Which pressure gives Sn (I4_1/amd) the wanted c-axis product of resistivity and mean free path

Using SIESTA with LDA, we vary the pressure for Sn (I4_1/amd) until its c-axis product of resistivity and mean free path comes to 9.001 ×10⁻¹⁶ Ω m², within 0.020 ×10⁻¹⁶ Ω m². We can run the calculation at 0, 1, 2 and 3 GPa, but not at any other setting.

The first run, at 0 GPa, gives 9.283 ×10⁻¹⁶ Ω m². Run one was made at the edge of the available settings. Its value was too high, which leaves settings on one side only. Setting 2 GPa comes next and gives 8.994 ×10⁻¹⁶ Ω m². This meets the target: at 2 GPa the value is 8.994 ×10⁻¹⁶ Ω m², after two runs.